# A crystal with a set effective electron mass, sought among crystals that contain scandium

Which of 13 crystals that contain scandium has an effective electron mass of 2.7 mₑ, to within 0.1 mₑ? To answer this, the effective electron mass is calculated for one candidate at a time, with PBE+D3(BJ) in VASP 6.6.1.

Earlier calculations give the band gap for every candidate, as set out in the following table.

| candidate | structure | band gap (eV) |
|---|---|---|
| ScAuF4 | Cmmm | 0.8 |
| ScInO3 | P3m1 | 1.2 |
| LiScH2F2 | R3m | 3.0 |
| LaScTe3 | P3m1 | 1.0 |
| Sc2Te2Se | R3m | 0.4 |
| Sc2PBrCl2 | P2/m | 1.3 |
| ScTaCl8 | P2 | 2.1 |
| ScAlCl6 | R3 | 3.7 |
| ScPTe2S2 | C2 | 0.3 |
| Sc2Zn2S5 | P-3m1 | 1.2 |
| LuScCl2O2 | P4mm | 4.0 |
| ScHS2 | Cmc2_1 | 1.1 |
| ScAlTeSe2 | R3m | 0.5 |

The choice is guided by earlier results for crystals that contain scandium, in which those with a larger band gap mostly have a larger effective electron mass as well.

Starting with ScPTe2S2, we obtain an effective electron mass of 0.6 mₑ. That is too low, so the next candidate is a crystal with a larger band gap: LiScH2F2, whose band gap is 3.0 eV. It gives 3.7 mₑ. Assuming a straight line through the last two results gives an estimated band gap of 2.1 eV. Of the candidates still open, ScTaCl8, with 2.1 eV, is closest. It gives 2.7 mₑ. The result fits the target, so this is the crystal in question. In all, three runs were made.